### A crystal with a chosen maximum zone-centre phonon frequency without LO shift among crystals of three elements

You wanted to know which of the 11 crystals of three elements has a maximum zone-centre phonon frequency without LO shift of 405.0 cm⁻¹, within 8.0 cm⁻¹. Since the maximum zone-centre phonon frequency without LO shift has to be calculated for one candidate at a time, I ran them one after another with PBEsol+D3(BJ) in SIESTA.

The mean atomic mass, which did not need calculating, is given for each candidate in the table below.

| candidate | structure | mean atomic mass (u) |
|---|---|---|
| LiCuS | half-Heusler | 34.18 |
| In2PBr | Pmn2_1 | 85.13 |
| Hg2SeS | P3m1 | 128.05 |
| CdPbTe2 | P3m1 | 143.70 |
| Hg5SeS4 | I-4m2 | 121.02 |
| MgCd4Se5 | I-4m2 | 86.88 |
| Al5As2P3 | I-4m2 | 37.77 |
| Ba2MgO3 | P-3m1 | 57.83 |
| Ga2TeSe | R3m | 86.50 |
| Al2AsP | R3m | 39.96 |
| LaAgF4 | R-3m | 53.80 |

Since earlier results for crystals of three elements show that a higher mean atomic mass mostly comes with a lower maximum zone-centre phonon frequency without LO shift, I let this guide the choice.

For CdPbTe2, the first one I calculated, the result was 156.0 cm⁻¹. This was too low, which called for a lower mean atomic mass. I chose LaAgF4 at 53.80 u, and the result was 409.7 cm⁻¹. That makes this crystal the one being looked for, and the search stops here.